The task is to find which of 14 crystals that contain aluminium has a mean nearest-neighbour distance of 2.821 Å, within 0.020 Å. Single-candidate runs with PBEsol in the unnamed code are used.

The following table gives the mean atomic mass, known beforehand, for every candidate.

<table>
<tr><th>candidate</th><th>structure</th><th>mean atomic mass (u)</th></tr>
<tr><td>AlInS2</td><td>C2/c</td><td>51.5</td></tr>
<tr><td>AlInBSb3</td><td>Imm2</td><td>86.3</td></tr>
<tr><td>Al4Ni3Ag</td><td>P4/mmm</td><td>49.0</td></tr>
<tr><td>AlGaCu2SeS3</td><td>P1</td><td>49.9</td></tr>
<tr><td>AlIn3N4</td><td>Pm</td><td>53.4</td></tr>
<tr><td>AlGa2InSb4</td><td>Pm</td><td>96.0</td></tr>
<tr><td>Y2Al2InN5</td><td>R3m</td><td>41.7</td></tr>
<tr><td>LaAlSi2</td><td>P-3m1</td><td>55.5</td></tr>
<tr><td>Al6NiPt3</td><td>P3m1</td><td>80.6</td></tr>
<tr><td>AlGa4Bi5</td><td>Imm2</td><td>135.1</td></tr>
<tr><td>AlAg5</td><td>P-62m</td><td>94.4</td></tr>
<tr><td>Al5Cu</td><td>Pmmm</td><td>33.1</td></tr>
<tr><td>Al3In5As4P4</td><td>Cm</td><td>67.4</td></tr>
<tr><td>Al3NiCuIr</td><td>P4mm</td><td>65.9</td></tr>
</table>

For crystals that contain aluminium, earlier results indicate that the mean nearest-neighbour distance is mostly larger when the mean atomic mass is higher. This is used to select candidates.

First, AlInS2 is calculated, giving 2.432 Å.

The value is below the target. The next candidate, AlAg5, has a higher mean atomic mass (94.4 u) and gives 2.819 Å.

With a deviation from 2.821 Å inside the tolerance, this crystal is the one sought.